Screening crystals that contain fluorine for a given density

Using PBE+D3(BJ) in CP2K, we calculate the density of 12 crystals that contain fluorine one by one until a value of 4.514 g/cm³, within 0.100 g/cm³, is found.

The mean atomic mass of each candidate is already known and is listed below.

```json
[
  {"candidate": "Ca2AsF", "structure": "P-3m1", "mean atomic mass (u)": 44},
  {"candidate": "Li2ClF", "structure": "P4/mmm", "mean atomic mass (u)": 17},
  {"candidate": "K2BiSbF12", "structure": "Cmmm", "mean atomic mass (u)": 40},
  {"candidate": "SrBrF", "structure": "P4/nmm", "mean atomic mass (u)": 62},
  {"candidate": "Sr4H3F5", "structure": "P-43m", "mean atomic mass (u)": 37},
  {"candidate": "KHF2", "structure": "I4/mcm", "mean atomic mass (u)": 20},
  {"candidate": "Tl4AsF", "structure": "R-3m", "mean atomic mass (u)": 152},
  {"candidate": "Sn2BrNF4", "structure": "Pmmm", "mean atomic mass (u)": 51},
  {"candidate": "MgB2F8", "structure": "P-3m1", "mean atomic mass (u)": 18},
  {"candidate": "SrF2", "structure": "fluorite", "mean atomic mass (u)": 42},
  {"candidate": "BaPbIClF2", "structure": "Pm", "mean atomic mass (u)": 91},
  {"candidate": "Rb2ClF", "structure": "Pma2", "mean atomic mass (u)": 56}
]
```

Earlier results for crystals that contain fluorine link a higher mean atomic mass to a higher density in most cases, and the candidates are chosen accordingly.

As the first candidate, Rb2ClF has a density of 2.949 g/cm³.

The value is too low. We therefore turn to BaPbIClF2, whose mean atomic mass is higher at 91 u, and obtain 5.928 g/cm³.

A straight line through the two most recent results meets the target at a mean atomic mass near 74 u. The nearest remaining candidate, SrBrF with 62 u, gives 4.687 g/cm³.

The results indicate that the wanted crystal should have a mean atomic mass between 56 u and 62 u, in line with the rule used to select candidates. None of the candidates not yet computed lies in this range. The closest value obtained was 4.687 g/cm³, for SrBrF, with 4.514 g/cm³ as the target. The search comprised three runs in total.